Our aim is a crystal with a minimum direct gap of 3.201 eV, within 0.100 eV, among 14 crystals that contain germanium. We calculate candidates one after the other with PBEsol+D3(BJ) in GPAW 26.7.0. These calculations start from structures that we relax beforehand with PBEsol. Each candidate comes with a known mean atomic mass, listed below.

```json
[
  {"candidate": "SiGeSn2O8 (Cmmm)", "mean atomic mass (u)": 38.8},
  {"candidate": "ZnGeN2 (Pna2_1)", "mean atomic mass (u)": 41.5},
  {"candidate": "Cs2GeSnCl6 (P4/mmm)", "mean atomic mass (u)": 67.0},
  {"candidate": "SiGeN2O (Cc)", "mean atomic mass (u)": 28.9},
  {"candidate": "SiGeO4 (P-42_1m)", "mean atomic mass (u)": 27.5},
  {"candidate": "Si2GeO6 (C2)", "mean atomic mass (u)": 25.0},
  {"candidate": "SiGeSn2O8 (Cmm2)", "mean atomic mass (u)": 38.8},
  {"candidate": "Ge2N2O (Imm2)", "mean atomic mass (u)": 37.9},
  {"candidate": "Ge3N4 (P6_3/m)", "mean atomic mass (u)": 39.1},
  {"candidate": "GeO2 (P4_12_12)", "mean atomic mass (u)": 34.9},
  {"candidate": "Si3Ge3N8 (R3)", "mean atomic mass (u)": 29.6},
  {"candidate": "Ge3SnO8 (P2)", "mean atomic mass (u)": 38.7},
  {"candidate": "GeTe2O6 (P2_1/c)", "mean atomic mass (u)": 47.1},
  {"candidate": "Si3Ge3N8 (Cc)", "mean atomic mass (u)": 29.6}
]
```

Among crystals that contain germanium, a higher mean atomic mass mostly goes with a smaller minimum direct gap, according to earlier results. The search uses this to pick candidates. The search begins with ZnGeN2. Its minimum direct gap is 1.869 eV. The result is too low, so we move to a crystal with a lower mean atomic mass: Si3Ge3N8 (R3), with 29.6 u. It gives 3.155 eV. This crystal is the one the search looks for, so it ends here.